To establish the biaxial strain in the (001) plane at which the in-plane stress of In4Ag3 (I4/mmm) equaled -3.339 GPa to within 0.300 GPa, a series of LDA calculations was run in VASP 6.6.1. Only the settings -3, -1.5, +1.5 and +3 % were available for the calculations.

A first calculation was performed at +1.5 % and yielded 1.033 GPa. The result was too high, so the next setting was taken on the side indicated by the relation that more stretching needs more tensile stress. -1.5 % was then calculated, giving -1.488 GPa.

A linear estimate based on the last two runs gave about -3.7 %, and the next calculation was made at the nearest setting, -3 %. It gave -3.289 GPa. This met the target of -3.339 GPa within the tolerance, completing the search after three runs.